This search looks for the pressure that brings the lattice parameter a of H2C5S2N2 (P2_1/c) to 5.589 Å, to within 0.020 Å, using HSE06+D3 calculations in VASP. The set of permitted settings is limited to 0, 2, 4 and 6 GPa.

Starting at 0 GPa, the run returns 5.851 Å. The current value is too high. Since pressure usually shortens the lattice parameters, the next run uses 4 GPa, which gives 5.475 Å. A straight line through the last two runs reaches the target at about 2.8 GPa. The nearest available setting is 2 GPa, which gives 5.595 Å. The result matches the target 5.589 Å within the tolerance, so no further runs are needed.